The goal is a volume per atom of 16.019 Å³ for Zr3Hf2Ti3Si8 (Pmm2), give or take 0.090 Å³. The question is what pressure gets there. We use PET-MAD-S 1.6 calculations in UPET to find out. Runs were possible at a fixed set of settings only. These were 0, 3, 6 and 12 GPa.

We start at 12 GPa. The result is 15.080 Å³.

The search tries 3 GPa next and gets 16.454 Å³. The reason for this choice is simple. The value was too low, and pressure lowers the volume per atom.

A linear estimate from the last two results points to about 5.8 GPa. We run the closest setting, 6 GPa, and get 16.076 Å³.

This is close enough to the target of 16.019 Å³. The search stops after three runs.